**A screen of crystals that contain indium by elastic constant C44**

The question is which of 9 crystals that contain indium has an elastic constant C44 of 33 GPa, within 2 GPa. To answer it, the elastic constant C44 is calculated with r2SCAN in the unnamed code, one candidate after the other.

The volume per atom of each candidate is known from earlier calculations and is listed below.

| candidate | volume per atom (Å³) |
|---|---|
| AgInTe2 (I-42d) | 34.1 |
| In4CoPd (P4/mmm) | 20.5 |
| Ba2InOsO6 (Fm-3m) | 14.0 |
| GaIn3O6 (R-3) | 12.4 |
| AlGa2In3As6 (P31m) | 25.6 |
| Y2Sc5InN8 (P4/mmm) | 12.4 |
| Li2InPt (F-43m) | 15.8 |
| AlGa2In3As6 (P3m1) | 25.6 |
| AlIn2Sb3 (P-3m1) | 26.6 |

For crystals that contain indium, earlier results suggest that the volume per atom and the elastic constant C44 tend to move in opposite directions. Candidates with a larger volume per atom are therefore expected to have a lower elastic constant C44.

We start with AlGa2In3As6 (P31m), which gives 29 GPa. To bring the value up, the search moves to a smaller volume per atom. With 20.5 Å³, In4CoPd is chosen, and it gives 33 GPa. With this result, the search has found its crystal after two runs.